**Selecting from crystals that contain calcium by longitudinal speed of sound**

Which of 13 crystals that contain calcium reaches a longitudinal speed of sound of 3.60 km/s, within 0.10 km/s? Each candidate is calculated in turn with SevenNet-l3i5 in SevenNet.

The following table gives, for each candidate, the volume per atom obtained in earlier calculations.

```
candidate    structure  volume per atom (Å³)
CaZn3O4           P3m1                  13.7
CaMnTe2           C2/m                  29.0
Ca2Nb2O7        Cmc2_1                  13.6
CaZn5O6          P-4m2                  13.2
Ca3Ag2          P4/mbm                  29.5
Sr3Ca5          I4/mmm                  46.9
CaZnSn2O6           R3                  12.9
SrCaWMoO8          I-4                  14.5
Ca3Ga            Fm-3m                  30.0
CaSc2ZrO6           R3                  12.9
CaAl2      cubic Laves                  21.5
CaTi2PbO6         Pmm2                  13.6
SrCaZr2O6         Imm2                  14.0
```

Earlier results for crystals that contain calcium show that those with a larger volume per atom mostly have a lower longitudinal speed of sound. The choice of candidate follows this rule.

Starting with CaZnSn2O6, the result is 5.45 km/s.

Too high. Moving to a larger volume per atom, the next candidate is Ca3Ag2 (29.5 Å³), which gives 3.61 km/s.

The crystal sought is thus found, its value meeting the target of 3.60 km/s within the tolerance.